### SnO2 (rutile): setting the volume per atom by strain along [001] under uniaxial stress

Using SevenNet 0.13.0 with SevenNet-l3i5+D3(BJ), we look for the strain along [001] under uniaxial stress at which the volume per atom of SnO2 (rutile) comes to 12.36 Å³, to within 0.01 Å³. Runs are possible only at -2, -1, 0, +1 and +2 %.

The search begins at 0 %, with a result of 12.40 Å³.

Next is -1 %, chosen because stretching a crystal usually gives it more volume and the value so far is too high. It gives 12.37 Å³. The target of 12.36 Å³ is met within the tolerance, and the search is complete after two runs.